Crystals of space group I4/mmm screened by phonon-limited resistivity at 300 K

Task: among 9 crystals of space group I4/mmm, find one whose phonon-limited resistivity at 300 K is 6.5 μΩ cm, within 0.3 μΩ cm. The phonon-limited resistivity at 300 K comes from r2SCAN calculations in the unnamed plane-wave code, done one at a time. The table below gives the Fermi velocity of every candidate, taken from earlier calculations.

```
candidate  mean Fermi velocity (×10⁵ m/s)
CuAg3                               13.03
Pt2Sn                               10.91
Pt                                   6.79
TiGa3                                6.02
PdPt3                                3.23
Pt2Ge                               10.90
PtRh3                                4.20
InNi3                                1.86
Ni3Sn                                4.13
```

Previous results for crystals of space group I4/mmm suggest a link: a higher Fermi velocity mostly comes with a lower phonon-limited resistivity at 300 K. The choice of candidates follows this. First comes Ni3Sn, with a phonon-limited resistivity at 300 K of 7.2 μΩ cm. Since the value is too high, PtRh3 is chosen next for its higher Fermi velocity, 4.20 ×10⁵ m/s. It gives 6.3 μΩ cm. That settles it: this is the crystal that was looked for.